We determine the biaxial strain in the (110) plane at which the minimum direct gap of WO3 (ReO3 type) reaches 3.15 eV to within 0.01 eV, using HSE06@PBE calculations in GPAW. Prior to these calculations, all structures were relaxed using PBE. The search is restricted to the discrete settings -3, -2, -1 and 0 %.

Starting at -3 %, we obtain 2.93 eV. The starting setting lay at the end of the available range and produced a value that was too low. Only settings on one side are thus admissible, and -1 %, tested next, gives 3.11 eV. Although the last step approached the target, it fell short, so a run further on, at 0 %, is made. This yields 3.16 eV. Agreement with 3.15 eV is thus achieved within the tolerance, concluding the search after three runs. Interpolating between the calculated points, the target of 3.15 eV itself would be attained at about -0.20 %.